Question: which of 11 crystals of space group Imm2 that contain nitrogen has a mean nearest-neighbour distance of 1.602 Å, within 0.010 Å? We calculate the mean nearest-neighbour distance one candidate at a time, using PET-OMAD-S in UPET.

Each candidate comes with a known mean atomic mass, shown here.

```
candidate     mean atomic mass (u)
Nb5V2C3N4                     47.0
YScGa2SbN5                    46.5
Ti2VMoN2                      45.1
AlB2PN2                       17.9
Al2Ga3N5                      33.3
HfTi2MoN2                     66.4
W2MoN3                        84.3
ZrHf2Ti2N5                    61.4
Y2Sc2Ga2InN7                  44.3
Si2GeSn3N8                    42.6
In5P3N2                       69.5
```

In earlier results for crystals of space group Imm2 that contain nitrogen, candidates whose mean atomic mass is higher mostly have a mean nearest-neighbour distance that is larger. We rely on this when choosing.

The search begins with Si2GeSn3N8, which gives 1.949 Å. This is too high. So we pick a crystal with a lower mean atomic mass: AlB2PN2, at 17.9 u. It gives 1.599 Å. The result is close enough to the target. So this crystal is the one we wanted.